## Tuning the density of states near the Fermi level of Al3NiCu2 (P-3m1) through the thickness of a film with (10-10) faces

At which thickness of a film with (10-10) faces does the density of states near the Fermi level of Al3NiCu2 (P-3m1) reach 0.355 states/eV per atom, to within 0.010 states/eV per atom? Calculations with PBEsol in VASP answer the question. The available runs cover 3.6, 7.1, 10.7 and 14.3 Å and nothing in between.

We start at 10.7 Å and obtain 0.293 states/eV per atom. The value is below the target. One point gives no direction, so we try 3.6 Å next and get 0.474 states/eV per atom. The target lies between the results at 3.6 Å and 10.7 Å, so the next run goes to 7.1 Å, between the two. It gives 0.361 states/eV per atom. The value meets the target of 0.355 states/eV per atom within the tolerance. The search is complete after three runs.